The aim is to find the biaxial strain in the (001) plane at which CdO (rock salt) has a volume per atom of 13.28 Å³, to within 0.03 Å³. I use r2SCAN in the unnamed code. Available settings: -2, -1, 0, +1 and +2 %. Calculations at other settings are not possible.

Run one, at 0 %: 13.03 Å³. The value so far is too low. Since stretching a crystal usually gives it more volume, I moved to +2 %, which gives 13.29 Å³. This result lies within the tolerance of the target, and I stop after two runs.